**Which biaxial strain in the (0001) plane gives AlBN2 (R3m) the volume per atom we want?**

At which biaxial strain in the (0001) plane does the volume per atom of AlBN2 (R3m) reach 8.63 Å³, within 0.03 Å³? We answer this with PET-OMat-S calculations in UPET 0.3.1. In this exercise, calculations are limited to -2, -1, 0, +1 and +2 %.

We start at 0 % and get 8.34 Å³.

We move to +1 %, since the value so far is too low and stretching a crystal usually gives it more volume. This run gives 8.48 Å³.

From a straight line through the last two points, the target should lie near +2.1 %. The closest setting we can use is +2 %, and there the result is 8.62 Å³.

That is close enough to the target of 8.63 Å³, and we stop after three runs.